Finding the strain along [001] under uniaxial stress that gives Ge2N2O (Cmc2_1) a chosen effective hole mass

We want to know at which strain along [001] under uniaxial stress the effective hole mass of Ge2N2O (Cmc2_1) reaches 1.729 mₑ, within 0.010 mₑ. We answer this with r2SCAN calculations in GPAW. Runs are available at -1.5, -1, -0.5 and 0 % and at no other settings.

A first calculation at 0 % returns 1.432 mₑ. With the starting setting at the edge of what is available and its result below the target, the search can only proceed in one direction. It moves to -1 %, where the calculation returns 1.584 mₑ.

The result moved the right way but is still short of the target, so we go on to -1.5 %, which gives 1.726 mₑ. The result is close enough to the target of 1.729 mₑ, and no further runs are needed.